The isotopically pure lattice thermal conductivity at 300 K of BP (zinc blende) depends on the strain along [110] under uniaxial stress. We seek the setting that gives 603.9 W/(m K), within 1.0 W/(m K), using calculations with PBEsol in VASP 6.6.1. The admissible settings for a run are -1.5, -1, -0.5 and 0 %. No other values can be treated.

We begin at 0 %, which yields 579.1 W/(m K).
The first run was placed at one end of the range of settings, and its result came out too low. Only settings on one side are left to try, so the search moves to -0.5 %, which gives 583.9 W/(m K).
Since the last step moved toward the target without reaching it, we continue to -1 %, where the result is 594.8 W/(m K).
A linear estimate from the last two results places the target near -1.42 %. We therefore run at -1.5 %, the nearest setting available, and obtain 604.2 W/(m K).
This agrees with the target within the tolerance, and the search concludes.